The question here is at which strain along [110] under uniaxial stress the electronic permittivity of PbTiO3 (P4mm) reaches 7.59, within 0.02. I answered it with PBEsol calculations in VASP. Only a fixed set of settings could be run, namely 0, +1.5, +3 and +4.5 %.

At 0 %, the first calculation yielded 7.19. At the extreme setting used first, the result came out too low. This left settings on one side only, and the following run, at +1.5 %, gave 7.36. The last two runs, joined by a straight line, point to about +3.5 %. I therefore calculated at +3 % and obtained 7.49. According to a linear estimate, the target lies at about +4.2 %. The run at +4.5 %, as close to this as the settings allow, gave 7.60. Since this value lies within the tolerance, no further runs were needed, and the search took four runs in total.